**How the biaxial strain in the plane normal to [001] sets the energy above the undeformed crystal of HgTe (zinc blende)**

Our aim is an energy above the undeformed crystal of 3.5 meV/atom for HgTe (zinc blende), within 0.4 meV/atom, by choosing the biaxial strain in the plane normal to [001]. We find the right setting through r2SCAN calculations done with the unnamed code. Only the following settings can be computed: -3, -2.5, -2, -1.5, -1 and −0.5 %.

At −2.5 %, the first calculation yields 5.4 meV/atom. We know that the energy rises as the crystal is deformed further. With the current value too high, this points to −1 % as the next setting, and the run there gives 0.8 meV/atom. The target lies between the results at −2.5 % and −1 %, so we try −1.5 %, which lies between them. It gives 1.9 meV/atom. The results at −2.5 % and −1.5 % bracket the target. A run at −2 %, in between, gives 3.4 meV/atom. The result is within the tolerance of the target value, so no further runs are needed. In total the search took four runs.